For GaSb (zinc blende), we need the share of Sb replaced by As at which its longitudinal speed of sound comes to 4.5 km/s within 0.1 km/s. We find it with LDA runs in VASP 6.6.1. Any run has to use one of 0, 25, 50, 75 and 100 %.

At 75 %, the first result is 4.7 km/s. The value is above the target. With only one point, the direction is unclear, so we try 50 % and get 4.5 km/s. The target of 4.5 km/s is thus met within the tolerance after two runs.